Picking one of the crystals that contain indium by its minimum optical phonon frequency

Our candidates are 9 crystals that contain indium. The goal is a minimum optical phonon frequency of 50.4 cm⁻¹, within 1.0 cm⁻¹. Each calculation uses SG4 in VASP 6.6.1 and covers one crystal.

For each candidate we already know the mean atomic mass. The table lists it.

| candidate | mean atomic mass (u) |
|---|---|
| InCdAsTe (R3m) | 107 |
| Ga3InAs4 (P-43m) | 78 |
| InCuSe2 (I-42d) | 84 |
| InCu2BSe4 (I-4) | 71 |
| Ga2In5N7 (R3m) | 58 |
| Ga3InP4 (P-43m) | 56 |
| Ga2In5As7 (R3m) | 88 |
| Ga3InSb4 (P-43m) | 101 |
| Ga2In5Sb7 (R3m) | 112 |

To choose, we use what earlier results show for crystals that contain indium. Those with a higher mean atomic mass mostly have a lower minimum optical phonon frequency.

1. Our first calculation is for Ga3InSb4. It gives 38.7 cm⁻¹.
2. We are below the target. So we look for a lower mean atomic mass. InCuSe2, at 84 u, gives 50.9 cm⁻¹.

It meets the target within the tolerance. We have found our crystal.